Biaxial strain in the (0001) plane required for a given minimum direct gap in WSe2 (P6_3/mmc)

The biaxial strain in the (0001) plane at which WSe2 (P6_3/mmc) attains a minimum direct gap of 1.473 eV, within 0.030 eV, is sought through calculations with LDA in Elk 10.4.9. The crystal structures were relaxed beforehand with PBE+D3(BJ). Values exist only at -1.2, 0, +1.2 and +2.4 %, with no intermediate settings.

A first calculation at +1.2 % yields 1.404 eV. As the value is too low and the trend unknown, a second run at -1.2 % yields 1.707 eV. The target lies between the results at -1.2 % and +1.2 %, so 0 % is tried next, giving 1.548 eV. No available setting reaches the target of 1.473 eV. The neighbouring settings 0 % and +1.2 % give results on either side of it, but neither lies within the tolerance. The closest is +1.2 %, with 1.404 eV, and a straight line between the two results reaches the target at about +0.6 %.